Which of 16 crystals that contain bromine has a density of 2.86 g/cm³, within 0.08 g/cm³? The density is calculated with PET-OMat-S in UPET, one candidate at a time. The following table gives the known mean atomic mass of every candidate.

| candidate | mean atomic mass (u) |
|---|---|
| Na3GdBr6 (R3) | 71 |
| MgVPBr (P4/mmm) | 47 |
| Cs2ScInBrCl5 (I4mm) | 68 |
| CsGeI2Br (Pmm2) | 108 |
| Ca4GeBr4 (P-43m) | 61 |
| TlBr (CsCl type) | 142 |
| Li6Br3N (Fm-3m) | 30 |
| Mg2AsBr (R3m) | 51 |
| Sr2H2BrCl (P4mm) | 49 |
| TiBrCl (P4/nmm) | 54 |
| SrCa2AsBr3 (P4/mmm) | 69 |
| Ce2Br3Cl3 (Pm) | 78 |
| CsPbBr3 (I4/mcm) | 116 |
| Mg2SbBr (R-3m) | 63 |
| Ba10As5Br4Cl (R-3m) | 105 |
| Na3LiBr3Cl (R3m) | 44 |

Within crystals that contain bromine, earlier results link a higher mean atomic mass to a higher density in most cases. Candidates are chosen with this in mind.

The search begins with Mg2SbBr, which gives 3.83 g/cm³.

That is too high, so a crystal with a lower mean atomic mass comes next: Na3LiBr3Cl, with a mean atomic mass of 44 u. It gives 2.29 g/cm³.

Linear estimate from the last two results: a mean atomic mass of about 51 u. Nearest remaining candidate: Mg2AsBr (51 u). Result: 2.82 g/cm³.

This crystal fits the requirement within the tolerance, which completes the search after three runs.